For Li2Se (antifluorite), which biaxial strain in the plane normal to [111] brings the volume per atom to 17.69 Å³, give or take 0.04 Å³? We find out by running PBE in the unnamed plane-wave code. Only the settings -2.5, -2.08, -1.25, -0.83, -0.42, 0, +0.42, +0.83, +1.25, +1.67 and +2.5 % can actually be computed here.

We start at 0 % and get 18.06 Å³.

We are too high at the moment. Recall that stretching a crystal usually gives it more volume. Following that, we try -2.08 % next, which gives 17.47 Å³.

From a linear estimate, the target should lie near -1.30 %. The closest setting available is -1.25 %, giving 17.71 Å³.

That meets the target, so we stop after three runs.